Using VASP 6.6.1 at the r2SCAN level, we search for the pressure at which HfV4C3 (P6_3/mmc) attains a volume per atom of 10.828 Å³, to within 0.020 Å³. Runs are available exclusively at 0, 2.5, 5 and 7.5 GPa, and no intermediate settings were examined.

Starting at 0 GPa, we obtain 11.178 Å³.

The result to date is too high. It is established that pressure lowers the volume per atom, so the search continues with 5 GPa, for which a value of 10.939 Å³ is obtained.

A straight line through the last two runs reaches the target at approximately 7.3 GPa. The nearest available setting, 7.5 GPa, gives 10.829 Å³.

The target is reproduced within the tolerance, and the search terminates at this point.